Locating a chosen density of states near the Fermi level among crystals of space group R3 that contain tin

Calculations with PBEsol, carried out in GPAW for one candidate after another, are used to find which of 11 crystals of space group R3 that contain tin has a density of states near the Fermi level of 0.262 states/eV per atom within 0.040 states/eV per atom.

Each candidate's mean atomic mass is known beforehand and appears in the table below.

| candidate | mean atomic mass (u) |
|---|---|
| Zr3GaMo3Sn | 93.7 |
| Li2WSnTe6 | 108.2 |
| Ti3Nb3SnSb | 82.8 |
| InAu4Sn | 170.2 |
| Hf3Nb3SnSb | 131.8 |
| CdCuSn2O6 | 50.9 |
| Zr3Nb3SnSb | 99.1 |
| Fe3RuSn4 | 92.9 |
| AgAu3Sn4 | 146.7 |
| MnCo3Sn3Pb | 99.4 |
| GaAu4Sn | 162.7 |

Within crystals of space group R3 that contain tin, earlier results show the density of states near the Fermi level mostly falling as the mean atomic mass rises, so that a higher mean atomic mass points to a lower density of states near the Fermi level. This guides the selection. The first candidate is AgAu3Sn4, whose density of states near the Fermi level comes out at 0.441 states/eV per atom. Since the value exceeds the target, the search moves to GaAu4Sn, whose mean atomic mass of 162.7 u is higher. Its result is 0.298 states/eV per atom. That matches the target of 0.262 states/eV per atom within the tolerance, so this is the crystal that was looked for.